Exercise: choosing among crystals that contain barium by effective electron mass

Which of these 13 crystals that contain barium reaches an effective electron mass of 0.827 mₑ, within 0.030 mₑ? Candidates are calculated singly with RPBE in SIESTA 5.4.2. The geometries come from an earlier relaxation with another method, PBEsol. Start from band gap, known for each candidate from earlier calculations.

```
candidate           band gap (eV)
Ba2WPbO6 (I4/m)               2.1
BaAl2SnO6 (R32)               0.4
BaCaZr2O6 (Imm2)              3.8
Ba2LaNbO6 (C2/m)              3.2
Ba2LiScO4 (P4/mmm)            2.1
Ba2TiSnO6 (P4/mmm)            1.9
Ba2TiSnO6 (Fm-3m)             2.9
BaHf2PbO6 (Pmm2)              3.6
BaCaTi2O6 (Imm2)              2.3
Ba2CaWO6 (I4/m)               3.0
BaCaHf2O6 (Imm2)              4.2
BaSn2PbO6 (Pmm2)              0.9
BaCaSn2O6 (Imm2)              1.7
```

Guide: in earlier results for crystals that contain barium, the effective electron mass is mostly larger where the band gap is larger. The search begins with Ba2TiSnO6 (Fm-3m), giving 0.470 mₑ. Since the value is too low, BaCaHf2O6 follows, its band gap being larger at 4.2 eV. It yields 0.840 mₑ. This crystal meets the tolerance and ends the search.